Among 10 crystals of space group Cc, one with a band gap of 1.098 eV within 0.100 eV is sought. Candidates are calculated one after another using LDA in GPAW 26.7.0. The geometries used here come from an earlier relaxation with r2SCAN.

Already known for all candidates is the mean atomic mass, shown in the table below.

| candidate | mean atomic mass (u) |
|---|---|
| SiO2 | 20 |
| GaCuHg2Se3S | 100 |
| Ca2MgTe3 | 81 |
| GaInS3 | 56 |
| SbNO | 51 |
| Ca2MgS3 | 33 |
| SnSeS | 77 |
| NaH3SeO5 | 18 |
| Ga2Se3 | 75 |
| GaInTeS2 | 75 |

For crystals of space group Cc, previous results show a smaller band gap in most cases where the mean atomic mass is higher. This relation directs the search.

For the first candidate, Ca2MgS3, the calculation gives 3.217 eV. This is too high, so a crystal with a higher mean atomic mass is taken next: Ga2Se3, whose mean atomic mass is 75 u. It gives 0.987 eV. A result below the target calls for a crystal with a lower mean atomic mass. The next candidate, GaInS3 (56 u), gives 1.098 eV. The result matches the target of 1.098 eV within the tolerance, so this is the crystal that was looked for.